This search looks for the strain along [0001] under uniaxial stress that brings the density of Hf2W2C3 (R-3m) to 14.04 g/cm³, to within 0.01 g/cm³, using PBE calculations in the unnamed code. The workflow accepts 0, +0.5, +1 and +1.5 % as settings and no others.

Starting at 0 %, the run returns 14.11 g/cm³. The current value is too high. Since stretching a crystal usually lowers its density, the next run uses +1 %, which gives 14.03 g/cm³. That lies within the tolerance, which ends the search. Interpolation between the runs places the exact value of 14.04 g/cm³ at about +0.875 %.